**Identification of a crystal of prescribed Fermi velocity among crystals of three elements**

The task is to find, among 11 crystals of three elements, one whose Fermi velocity equals 4.9 ×10⁵ m/s within 0.3 ×10⁵ m/s. Each candidate is calculated in turn with VASP at the PBE+SOC level. The calculations were performed on structures previously relaxed at the PBEsol level.

The following table gives the mean atomic mass, already known, for every candidate.

```
candidate,structure,mean atomic mass (u)
InAgAu,half-Heusler,139.89
GePb2C,R3m,124.76
InAuPd,half-Heusler,139.40
Si2GeC,R3m,35.20
BSbN2,P3m1,40.15
WSiGe,I4mm,94.85
InCuAu,half-Heusler,125.11
GeSn2C,R3m,80.52
Ti2AuPd,Pmm2,99.78
ZrMoN2,P-3m1,53.80
GeSn2C,Pmm2,80.52
```

Earlier results for crystals of three elements show that a higher mean atomic mass mostly goes with a higher Fermi velocity. This is used to guide the choice of candidates. A first calculation is made for InCuAu, giving 10.7 ×10⁵ m/s. Since the result is too high, a lower mean atomic mass is required. The candidate ZrMoN2 (53.80 u) gives 3.4 ×10⁵ m/s. As the value lies below the target, GeSn2C (R3m) is selected, having a higher mean atomic mass of 80.52 u. It gives 4.1 ×10⁵ m/s. A straight line through the last two results puts the target at a mean atomic mass of about 111.06 u. Of the candidates left, Ti2AuPd comes nearest, at 99.78 u. It gives 2.6 ×10⁵ m/s. The result for Ti2AuPd moved away from the target, contrary to the rule of thumb, so the mean atomic mass is evidently not the only factor. The search is continued. Since the result is too low, a higher mean atomic mass is required. The candidate GePb2C (124.76 u) gives 5.0 ×10⁵ m/s. This crystal is accordingly taken as the one that was looked for, and no further crystals are examined.